### Finding the share of Si replaced by Ti that gives SiO2 (P3_221) a chosen band gap

For SiO2 (P3_221), we want the share of Si replaced by Ti that gives a band gap of 4.3 eV within 0.1 eV. Calculations with PBEsol in VASP settle this. Only the settings 0, 33.3, 66.7 and 100 % are available for runs.

Starting at 66.7 %, we get 3.6 eV. We are below the target and cannot yet tell which way to move, so we run at 100 %. The result is 3.4 eV. Wrong direction, so we switch to the other side and run at 33.3 %, obtaining 4.3 eV. The result lies within the tolerance, and the search is done after three runs.

The runs described above are listed here in the sequence in which they were done.

```
share replaced (%)  band gap (eV)
66.7                          3.6
100                           3.4
33.3                          4.3
```